## Which of the crystals that contain iron has the wanted transverse speed of sound

This record follows a search through 10 crystals that contain iron for a transverse speed of sound of 3.70 km/s, within 0.04 km/s. Each candidate is calculated in turn with MACE-MPA-0, using MACE. Earlier calculations provide the mean nearest-neighbour distance for all candidates. They are collected here.

| candidate | mean nearest-neighbour distance (Å) |
|---|---|
| MnFe2Ni (P2/m) | 2.5191 |
| MnFeNi2 (I-4m2) | 2.5142 |
| CrFeO3 (R3c) | 1.9903 |
| La2AlFeO6 (C2/m) | 2.0306 |
| Al3Fe4 (I4/mmm) | 2.5011 |
| FeCo2Pd2 (I4/mmm) | 2.5155 |
| MnFe2Ni2Pt3 (Pmmm) | 2.6472 |
| Th2FeN3 (Immm) | 2.1553 |
| Cr3FeO6 (R3) | 2.0005 |
| Al2FeCo4W (R-3m) | 2.4825 |

For crystals that contain iron, earlier results suggest that a larger mean nearest-neighbour distance usually comes with a lower transverse speed of sound, and the search follows this.

The search begins with Al3Fe4, and the result is 3.37 km/s. Since the value falls short of the target, Al2FeCo4W was taken next because of its smaller mean nearest-neighbour distance of 2.4825 Å. The result is 2.62 km/s. With Al2FeCo4W the value moved the wrong way, despite its mean nearest-neighbour distance. Other factors matter too, and the search goes on. Since the value falls short of the target, CrFeO3 was taken next because of its smaller mean nearest-neighbour distance of 1.9903 Å. The result is 3.67 km/s. So this is the crystal that was looked for, and no further candidates need to be checked.